The question is which of 10 crystals that contain gallium reaches a band gap of 2.07 eV, within 0.08 eV. Each candidate is calculated in turn, with r2SCAN in the unnamed code. The structures used here come from a relaxation with PBEsol. That step came first.

The table gives the known mean atomic mass of each candidate.

```
candidate     structure  mean atomic mass (u)
GaInCdO4            R3m                    52
EuGaO3             C2/m                    54
CsSrGa4H4          P2/m                    50
YAl6GaIn4N12         P1                    39
LiMg6GaO8        P4/mmm                    22
AlGaIn2Sb4         P3m1                   102
AlGaS3              R-3                    39
GaIn4Sb5            R3m                   114
Ga2Se3           P6_122                    75
Y2AlGaPd8          Cmmm                    94
```

Earlier data on crystals that contain gallium: mean atomic mass and band gap mostly move in opposite directions. So a higher mean atomic mass points to a smaller band gap. This guides the selection.

First candidate: EuGaO3. Its band gap comes out at 0.42 eV.

This is too low. The next choice is LiMg6GaO8, whose mean atomic mass is lower, at 22 u. It gives 3.34 eV.

Above the target. Next candidate: GaInCdO4, with a higher mean atomic mass of 52 u. Result: 1.22 eV.

Too low. So the next candidate has a lower mean atomic mass. This is YAl6GaIn4N12, at 39 u. Result: 2.07 eV.

YAl6GaIn4N12 gives 2.07 eV. This meets the target of 2.07 eV, after four runs.